At which strain along [1-100] under uniaxial stress does the mean nearest-neighbour distance of TaVN2 (P-6) come to 2.0163 Å, within 0.0008 Å? Calculations with PBE in VASP answer the question. For this question, the data set offers runs at -1.5, -0.75, 0, +0.75 and +1.5 % and nowhere else.

The first run, at +1.5 %, gives 2.0194 Å.

The current value is too high, and stretching a crystal usually moves its atoms apart. The search therefore continues with +0.75 %, where it finds 2.0188 Å.

From a linear estimate through the last two points, the target lies near -2.38 %. We take -1.5 %, the nearest setting, and get 2.0098 Å.

A linear estimate from the last two runs puts the target near +0.13 %. We run at 0 %, the closest setting available, and obtain 2.0181 Å.

The target lies between the results at -1.5 % and 0 %, so the next run goes to -0.75 %, between them. It gives 2.0139 Å.

The search ends without a match. The target of 2.0163 Å lies between the results for the neighbouring settings -0.75 % and 0 %, yet both miss the tolerance. Of the two, 0 % comes closest with 2.0181 Å. Linear interpolation puts the target at roughly -0.32 %.

The following table records all runs from this section in the order they ran.

| strain (%) | mean nearest-neighbour distance (Å) |
|---|---|
| 1.5 | 2.0194 |
| 0.75 | 2.0188 |
| -1.5 | 2.0098 |
| 0 | 2.0181 |
| -0.75 | 2.0139 |